# Adjustment of strain along [100] under uniaxial stress for a prescribed transverse strain of TaW2 (Fmmm)

Calculations with SevenNet-l3i5 in SevenNet were used to determine the strain along [100] under uniaxial stress at which the transverse strain of TaW2 (Fmmm) reaches −0.8 %, within 0.1 %. No settings other than -2, -1, +1 and +2 % were considered in the calculations.

The search is started at −2 %, where 0.8 % is obtained. The next run used +1 %, which gave −0.4 %. This setting was chosen on the side indicated by physics, since a crystal that is stretched in one direction usually shrinks across it and the preceding value was too high.

A straight line through the last two runs reaches the target at about +2.0 %. The nearest available setting is +2 %, which gives −0.8 %. This value lies within the tolerance, so the search was concluded after three runs.